Which of 11 films that contain sulfur has a work function of 5.409 eV, within 0.090 eV? The work function is calculated with PBEsol in GPAW for one candidate at a time.

For each candidate, the mean nearest-neighbour distance is already available from earlier calculations. Values are listed below.

```
candidate        crystal structure    film  mean nearest-neighbour distance (Å)
CuAsS(010)                    Pnma   7.5 Å                                2.237
Ni3S2(0001)                    R32   7.0 Å                                2.189
ZnCuTeS(11-20)                 R3m   5.7 Å                                2.301
Ba2Li2CS(11-20)              P-6m2   4.1 Å                                2.429
NaCrS2(11-20)                P-3m1   3.5 Å                                2.384
YTi2S4I(101)                P4/mmm   4.1 Å                                2.396
V4GaS8(001)                  F-43m  14.4 Å                                2.280
SnS(110)                 rock salt   6.1 Å                                2.775
CuSbS2(100)                 Pmn2_1   7.7 Å                                2.368
ScS(110)                 rock salt   5.5 Å                                2.501
Hf2S(10-10)               P6_3/mmc   5.8 Å                                2.516
```

Earlier results for films that contain sulfur show that those with a larger mean nearest-neighbour distance mostly have a smaller work function. This guides the choice of candidates.

1. NaCrS2(11-20) is calculated first: 4.659 eV.
2. Below target. V4GaS8(001), whose mean nearest-neighbour distance is smaller at 2.280 Å, gives 5.268 eV.
3. From a straight line through the last two points, the target corresponds to a mean nearest-neighbour distance of about 2.256 Å. CuAsS(010), at 2.237 Å, comes nearest among those left and yields 5.061 eV.
4. The result for CuAsS(010) moved away from the target, against the rule of thumb. Mean nearest-neighbour distance is not all that counts. The search continues. Since the result falls short of the target, the next candidate is chosen with a smaller mean nearest-neighbour distance. This is Ni3S2(0001), with a mean nearest-neighbour distance of 2.189 Å, and its calculation yields 5.348 eV.

This crystal is the one sought. Search complete.